Search over biaxial strain in the (100) plane for a target mean nearest-neighbour distance in MnCoNiPt (Pmm2)

Search log for MnCoNiPt (Pmm2): which biaxial strain in the (100) plane gives a mean nearest-neighbour distance of 2.4469 Å, with a tolerance of 0.0030 Å? Each point is a SevenNet-0 calculation in SevenNet. Only -0.5, 0, +0.5 and +1 % are available as settings for the runs.

Starting point 0 % yields 2.4314 Å. Because stretching a crystal usually moves its atoms apart, a value that is too low means stepping toward +1 %. Result: 2.4657 Å. The target should fall at about +0.45 %, going by a straight line through the last two runs. +0.5 % is the nearest available choice and gives 2.4485 Å. This meets the tolerance. Search finished.

For reference, here are the runs above in the sequence they were carried out.

| strain (%) | mean nearest-neighbour distance (Å) |
|---|---|
| 0 | 2.4314 |
| 1 | 2.4657 |
| 0.5 | 2.4485 |